The minimum direct gap of crystals that contain silicon and the search for a target value

Search over 12 crystals that contain silicon for a minimum direct gap of 7.0 eV within 0.2 eV. Method: B3LYP in VASP, one candidate per run. Structures: relaxed with PBEsol before these calculations. Each candidate's mean atomic mass is known beforehand and given below.

```
candidate     structure  mean atomic mass (u)
Si7Ge8Sn          P-4m2                 56.02
LuScSi2O7            C2                 35.28
GeSiC2            P-4m2                 31.18
Mg2Si      antifluorite                 25.56
Si2Sn              P3m1                 58.29
Si4Ge5Sn          I-4m2                 59.42
SiPbC2           P6_3mc                 64.83
Na2SiI5Br          I4mm                 87.61
Cs2SiI5Br          I4mm                112.03
SnSiO4            F-43m                 35.13
Mg2SiO4           I-42d                 20.10
SiGe3               R3m                 61.49
```

Earlier results for crystals that contain silicon show that those with a higher mean atomic mass mostly have a smaller minimum direct gap. This guides the choice. First: Na2SiI5Br, giving 1.4 eV. Below the target, so a lower mean atomic mass is needed: Mg2Si, at 25.56 u, gives 3.1 eV. Too low, hence Mg2SiO4, with mean atomic mass 20.10 u, which is lower. It gives 7.0 eV. This is the crystal sought. The search took three runs.